For LiAl2Ni (Heusler), the pressure that gives a volume per atom of 11.93 Å³, within 0.04 Å³, is sought with PBE calculations in VASP. Available settings for runs: 0, 2, 4 and 8 GPa, and none in between.

At 0 GPa, the result is 12.76 Å³. The current value is too high. As pressure lowers the volume per atom, the search steps to 4 GPa and obtains 12.31 Å³.

A straight line through the last two runs reaches the target at about 7.4 GPa. The nearest available setting, 8 GPa, gives 11.93 Å³. The result lies within tolerance, and the search is complete after three runs.